Using tblite 0.8.0 at the GFN1-xTB level, we search for the strain along [0001] under uniaxial stress at which the uniaxial stress of Al4SbP3 (R3m) equals -1.268 GPa within 0.200 GPa. Runs could be performed exclusively at -2, -1, +1 and +2 %, and no intermediate settings were considered.

At -2 %, the first result is -2.326 GPa. The value obtained so far is too low. Since more stretching needs more tensile stress, the next run used +1 %, which gave 1.163 GPa. A straight line through the last two runs reaches the target at approximately -1.1 %. The nearest available setting, -1 %, gives -1.172 GPa. The value thus meets the target of -1.268 GPa within the stated tolerance, and the search ends here after three runs.